Screening crystals of space group Pm-3m by bulk modulus

Our search covers 10 crystals of space group Pm-3m. The target is a bulk modulus of 47.95 GPa with a tolerance of 4.00 GPa. Each step is one calculation with PET-OMAD-S in UPET. We start from values found in earlier calculations. The following table gives the mean nearest-neighbour distance for each candidate.

| candidate | mean nearest-neighbour distance (Å) |
|---|---|
| Lu4SeS3 | 2.702 |
| Rb4IF3 | 3.189 |
| Y4As3P | 2.859 |
| Sc3GaSi | 2.659 |
| Sc3SnC | 2.425 |
| SrCa3S | 3.053 |
| Cs3RbBr4 | 3.558 |
| CsK3I4 | 3.609 |
| Na4H3Cl | 2.590 |
| Ca3CdO4 | 2.373 |

For crystals of space group Pm-3m, earlier results suggest a pattern. Where the mean nearest-neighbour distance is larger, the bulk modulus is mostly lower. We let this guide the search.

The search opens with Ca3CdO4, whose bulk modulus turns out to be 115.35 GPa. That is too high, so next we pick a crystal with a larger mean nearest-neighbour distance: SrCa3S, at 3.053 Å. It gives 23.50 GPa. Following the straight line through the last two results leads to a mean nearest-neighbour distance near 2.872 Å. The best match left is Y4As3P, at 2.859 Å. Its value is 84.56 GPa. In all, three runs were made, and none produced the crystal we were after. The rule that steered the search, read together with these results, places the wanted mean nearest-neighbour distance between 2.859 Å and 3.053 Å. No untried candidate has a value there. The closest was SrCa3S, at 23.50 GPa.